V3Ge (Pm-3n): setting the lattice parameter a by share of V replaced by Mo

For V3Ge (Pm-3n), runs with r2SCAN in the unnamed plane-wave code search for the share of V replaced by Mo that brings the lattice parameter a to 4.769 Å, within 0.002 Å. Runs are possible only at 0, 4.17, 8.33 and 16.67 %.

First run: 4.17 %, giving 4.744 Å. With the value below target and no direction yet known, a run at 0 % follows and yields 4.736 Å. A straight line through the last two runs reaches the target at about 17.2 %. The nearest available setting, 16.67 %, gives 4.769 Å. This falls within the tolerance, so the search for 4.769 Å ends with three runs.